On the pressure required for a prescribed minimum direct gap of SiGeP2 (P3m1)

This section determines the pressure at which the minimum direct gap of SiGeP2 (P3m1) equals 1.451 eV to within 0.020 eV, using GLLB-SC calculations in GPAW 26.7.0. The crystal structures used here had previously been relaxed with rVV10. The set of settings at which runs are possible is limited to 0, 0.5, 1 and 2 GPa.

A first calculation at 0 GPa gives 1.954 eV.

The search began at an extreme of the available settings. The value obtained there was too high, which leaves only settings on one side. Of these, 1 GPa is taken next and gives 1.687 eV.

A linear estimate from the last two runs gives about 1.88 GPa. Since 2 GPa is the nearest available setting, it is used next, yielding 1.465 eV.

Since this is within the tolerance, the search terminates here, having required three runs.